The task is to find, among 10 films that contain niobium, one with a density of states near the Fermi level of 1.3 states/eV per atom, to within 0.1 states/eV per atom. Each candidate needs its own PBEsol calculation in GPAW 26.7.0. Earlier calculations give the mean nearest-neighbour distance for every candidate. We collect these values in the following table.

<table>
<tr><th>candidate</th><th>crystal structure</th><th>film</th><th>mean nearest-neighbour distance (Å)</th></tr>
<tr><td>NbN(10-10)</td><td>NiAs type</td><td>7.7 Å</td><td>2.13</td></tr>
<tr><td>Ta3Nb3Ge2C4(10-10)</td><td>–</td><td>8 Å, Ge at the surface</td><td>2.26</td></tr>
<tr><td>TaNbSe8(100)</td><td>P422</td><td>5.9 Å</td><td>2.48</td></tr>
<tr><td>Nb2Al(11-20)</td><td>P6_3/mmc</td><td>7.0 Å</td><td>2.70</td></tr>
<tr><td>TiNbO4(010)</td><td>Cmmm</td><td>10.1 Å</td><td>1.93</td></tr>
<tr><td>TaNb(110)</td><td>CsCl type</td><td>9.3 Å</td><td>2.75</td></tr>
<tr><td>NbWO4(100)</td><td>P-42_1m</td><td>4.9 Å</td><td>1.91</td></tr>
<tr><td>Nb2CN(100)</td><td>Imm2</td><td>8.9 Å</td><td>2.13</td></tr>
<tr><td>Ta2NbC3(100)</td><td>C2/m</td><td>20.0 Å</td><td>2.18</td></tr>
<tr><td>NbCrSi4(0001)</td><td>–</td><td>9 Å, Cr at the surface</td><td>2.50</td></tr>
</table>

Among films that contain niobium, those with a larger mean nearest-neighbour distance mostly have a higher density of states near the Fermi level in earlier results, and this guides our choice. The first candidate is NbCrSi4(0001), and its density of states near the Fermi level comes out as 0.7 states/eV per atom. To raise the value, you take TaNb(110), with a larger mean nearest-neighbour distance (2.75 Å), and obtain 1.3 states/eV per atom. That matches the target of 1.3 states/eV per atom, and the search ends after two runs.